# Finding the strain along [110] under uniaxial stress that gives BN (zinc blende) the wanted isotopically pure lattice thermal conductivity at 300 K

Here we search for the strain along [110] under uniaxial stress that gives BN (zinc blende) an isotopically pure lattice thermal conductivity at 300 K of 1756 W/(m K), within 20 W/(m K). Each run is a calculation with PET-OMat-S in UPET. For this question, the runs are limited to -3, -1.5, 0, +1.5 and +3 %. Other settings cannot be computed here.

Our first run is at +1.5 %. It gives 1478 W/(m K).

That is too low, and one run alone does not tell us which way to go, so we make a second run at 0 %. It gives 1579 W/(m K).

A linear estimate based on the last two runs points to about -2.6 %. At -3 %, the nearest available setting, the result is 1744 W/(m K).

Good, that lies within the tolerance of the target value. The search ends here.